The question is at which share of O replaced by N the lattice parameter b of TiNbO4 (Imm2) reaches 6.30 Å, within 0.01 Å. Calculations with MACE-MPA-0 in MACE answer it. Calculations can be performed at 0, 6.25, 12.5 and 25 % and at no other setting.

The first run is made at 12.5 %. It gives 6.34 Å.

This value is too high. One run does not show which way to go. A second run is therefore made at 6.25 %. It gives 6.30 Å.

The tolerance is met. The search concludes with two runs in total.